For ReMoO6 (P4/mmm), we look for the biaxial strain in the (001) plane that gives a volume per atom of 13.23 Å³ within 0.05 Å³. Each run is a calculation with PBE in SIESTA 5.4.2. Each run must use one of the following settings: -2, -1, 0, +1 and +2 %.

The run at 0 % serves as a starting point and gives 13.75 Å³. It is known that stretching a crystal usually gives it more volume. With the present value too high, the search therefore continues with -1 %, and the result is 13.50 Å³. According to a straight line through the last two points, the target lies at roughly -2.1 %. At -2 %, the nearest available setting, the value is 13.25 Å³. Since this is within the tolerance, the search is complete.